We have 11 crystals that contain vanadium and want the one whose elastic constant C11 is 571.55 GPa, give or take 20.00 GPa. Using MACE-MPA-0 in MACE, we compute the elastic constant C11 candidate by candidate. From earlier calculations we already know the mean nearest-neighbour distance of each candidate:

| candidate | mean nearest-neighbour distance (Å) |
|---|---|
| Nb4VSi (P4/mcc) | 2.65 |
| Ti2VC3 (I4/mmm) | 2.11 |
| V2MnCoAs2 (R3m) | 2.37 |
| TiVCN (P4mm) | 2.07 |
| VFe3 (Cu3Au type) | 2.51 |
| VMo2N3 (P-6m2) | 2.14 |
| VAlFe2 (Heusler) | 2.48 |
| V7Cu (I4/mmm) | 2.55 |
| V8Au (I4/mmm) | 2.54 |
| V2MnCoP2 (R3m) | 2.32 |
| NbVMo2 (P4/mmm) | 2.74 |

We can use a trend from earlier results. For crystals that contain vanadium, the elastic constant C11 is mostly lower where the mean nearest-neighbour distance is larger.

The first candidate, VAlFe2, comes out at 365.00 GPa. That is too low, so next we take a crystal with a smaller mean nearest-neighbour distance: VMo2N3, whose mean nearest-neighbour distance is 2.14 Å. It gives 573.43 GPa. So this is the crystal we wanted, and the search ends here.